### HfZn3Ga3 (R-3m): the share of Ga replaced by Al that gives the wanted Poisson's ratio

At which share of Ga replaced by Al does the Poisson's ratio of HfZn3Ga3 (R-3m) come to 0.2407, within 0.0006? This is determined with r2SCAN in the unnamed plane-wave code. Calculations are available for 0, 33.3, 66.7 and 100 % only.

The first calculation, at 0 %, results in 0.2539. Since the value at the extreme setting was already too high, the search is limited to the settings on one side. 33.3 % is tried next and gives 0.2483. A linear estimate from the last two runs places the target at about 78 %, so the nearest available setting, 66.7 %, is used. It gives 0.2459. The setting is moved on in the same direction to 100 %, as the last step was too short. The result is 0.2410. With this, the tolerance is satisfied. In total, four runs were made.